The search looks among 9 point defects in crystals that contain nitrogen for one with a gap between filled and empty levels of 2.15 eV, within 0.09 eV. Each candidate is calculated in turn with HISS in the unnamed plane-wave code. The following table shows the change in volume per atom for each candidate, taken from earlier calculations.

```
candidate,crystal structure,defect,change in volume (%)
Si2N2O,Cmc2_1,"Co-doped, cell of 40 atoms",1.806
Mg2InPN4,Pmn2_1,"Hg-doped, cell of 64 atoms",0.599
Mg2InSbN4,Pmn2_1,"Na-doped, cell of 64 atoms",0.967
Mg3BN3,P4/mmm,"C-doped, cell of 56 atoms",0.923
Si3N4,P6_3/m,"Au-doped, cell of 42 atoms",1.678
AlGaPN,Pmn2_1,12.5% Mn,-0.278
CuCSN,R3m,6.25% Cd,3.469
AlN,wurtzite,"Li-doped, cell of 72 atoms",0.584
GaN,wurtzite,"Sb-doped, cell of 36 atoms",2.945
```

In point defects in crystals that contain nitrogen, the change in volume per atom and the gap between filled and empty levels mostly rise together, as earlier results show. Those with a larger change in volume per atom thus tend to have a larger gap between filled and empty levels. This guided the search.

1. C-doped Mg3BN3 is calculated first. Its gap between filled and empty levels comes out as 0.00 eV.
2. The result is below the target. So the next candidate has a larger change in volume per atom: Sb-doped GaN, at 2.945 %. It gives 2.77 eV.
3. This exceeds the target. Co-doped Si2N2O is chosen next, since its change in volume per atom of 1.806 % is smaller. The result is 2.36 eV.
4. From the last two results, a linear estimate gives a change in volume per atom of about 1.223 %. The next candidate is Na-doped Mg2InSbN4, with 0.967 %. It gives 2.16 eV.

This crystal is therefore the one sought.